# Search for a given Young's modulus among crystals of four elements

Among 13 crystals of four elements, the one sought has a Young's modulus of 256.7 GPa, allowing 10.0 GPa. Its Young's modulus is obtained candidate by candidate with SOGGA in VASP.

The table lists the mean nearest-neighbour distance for each candidate, known from earlier calculations.

```json
[
  {"candidate": "In4SeC2S (I-4)", "mean nearest-neighbour distance (Å)": 2.29},
  {"candidate": "Hf2SiGeO8 (I-4m2)", "mean nearest-neighbour distance (Å)": 1.76},
  {"candidate": "YSc2InN4 (P4/mmm)", "mean nearest-neighbour distance (Å)": 2.31},
  {"candidate": "Zn2BeSeS2 (I-4m2)", "mean nearest-neighbour distance (Å)": 2.24},
  {"candidate": "MgZn2SeS2 (I-4m2)", "mean nearest-neighbour distance (Å)": 2.37},
  {"candidate": "NaGa2AgSe4 (I-4)", "mean nearest-neighbour distance (Å)": 2.48},
  {"candidate": "Mg2GaAgSe4 (I-42m)", "mean nearest-neighbour distance (Å)": 2.47},
  {"candidate": "CuAgSi4P6 (Cm)", "mean nearest-neighbour distance (Å)": 2.24},
  {"candidate": "Mg2AlCuSe4 (I-42m)", "mean nearest-neighbour distance (Å)": 2.44},
  {"candidate": "Zr2SiGeO8 (I-4m2)", "mean nearest-neighbour distance (Å)": 1.76},
  {"candidate": "InAgTeSe (I2_12_12_1)", "mean nearest-neighbour distance (Å)": 2.64},
  {"candidate": "Al4SeC2S (I-4)", "mean nearest-neighbour distance (Å)": 2.07},
  {"candidate": "Ti2Co3PtIr2 (C2/m)", "mean nearest-neighbour distance (Å)": 2.60}
]
```

In earlier results for crystals of four elements, crystals whose mean nearest-neighbour distance is larger mostly had a lower Young's modulus. The search follows this rule within the family.

Starting with InAgTeSe gives 37.7 GPa. The value is below the target. A candidate with a smaller mean nearest-neighbour distance, Al4SeC2S at 2.07 Å, gives 157.9 GPa. With the result too low, Hf2SiGeO8 is chosen for its smaller mean nearest-neighbour distance of 1.76 Å. It returns 262.4 GPa. This crystal matches the target of 256.7 GPa and is the one that was looked for. The search ends after three runs.